In this example, the biaxial strain in the (0001) plane is sought at which the density of ScVC2 (R-3m) reaches 4.784 g/cm³, within 0.007 g/cm³. The question is answered by calculations with PBE in VASP 6.6.1. It should be kept in mind that runs are possible at -0.75, 0, +0.75 and +1.5 % and at no other settings.

At 0 %, the first run gives 4.732 g/cm³. So far the result is too low. It is known that stretching a crystal usually lowers its density. Accordingly, -0.75 % is tried next, and 4.780 g/cm³ is obtained. The target is therefore met within the tolerance, and the search ends here after two runs.